### Locating a specified formation energy among crystals of space group Fmmm

Objective: identify which of 13 crystals of space group Fmmm has a formation energy of −0.8192 eV/atom, within 0.0300 eV/atom. The formation energy is calculated with WC in SIESTA 5.4.2, one candidate at a time.

For each candidate, volume per atom is already available from earlier calculations:

| candidate | volume per atom (Å³) |
|---|---|
| TiMo4 | 15.531 |
| TaMo4 | 15.883 |
| NbReB | 12.367 |
| Rb2Co3S4 | 21.184 |
| Y3InAs2Br6 | 30.142 |
| TaReB | 12.365 |
| Rb2Ni3S4 | 21.522 |
| YIn3As2Br6 | 30.177 |
| Rb2Cu3S4 | 23.185 |
| W3Mo2Si10 | 13.466 |
| TiReB | 11.593 |
| NbMo4 | 15.880 |
| Rb2Pt3S4 | 24.659 |

For crystals of space group Fmmm, earlier results show that those with a larger volume per atom mostly have a lower formation energy. The next candidate is chosen on this basis.

Candidate 1: TiMo4. Result: −0.0624 eV/atom. The result is above the target, so the next candidate has a larger volume per atom: Y3InAs2Br6, at 30.142 Å³. It gives −1.3349 eV/atom. From a straight line through the two latest results, the target corresponds to a volume per atom of about 24.221 Å³. The next candidate is Rb2Pt3S4, at 24.659 Å³, with a result of −0.8026 eV/atom. This is the crystal sought, and the search ends.